The minimum direct gap of crystals that contain lutetium and the search for a target value

Among 10 crystals that contain lutetium, one with a minimum direct gap of 3.3 eV (tolerance 0.1 eV) is sought. Each candidate is calculated in turn with PW91 in GPAW 26.7.0. The geometries come from an earlier relaxation with PBEsol. Already available for all candidates is the mean atomic mass:

| candidate | structure | mean atomic mass (u) |
|---|---|---|
| LuF3 | P-3m1 | 58 |
| LuScO3 | R3m | 54 |
| CsLuCl4 | R-3m | 75 |
| Lu2O3 | P-3m1 | 80 |
| LuSF | R-3m | 75 |
| LuScSi2O7 | C2 | 35 |
| LuTaO4 | P-4m2 | 70 |
| LuTeF | R-3m | 107 |
| Lu2MgS4 | spinel | 72 |
| LuSeF | R-3m | 91 |

Guide: for crystals that contain lutetium, earlier results show a smaller minimum direct gap mostly where the mean atomic mass is higher.

Start with Lu2MgS4: 1.8 eV. The result is too low. LuScO3, with the lower mean atomic mass of 54 u, follows and gives 3.3 eV. This matches 3.3 eV within the tolerance, so this crystal is the one looked for.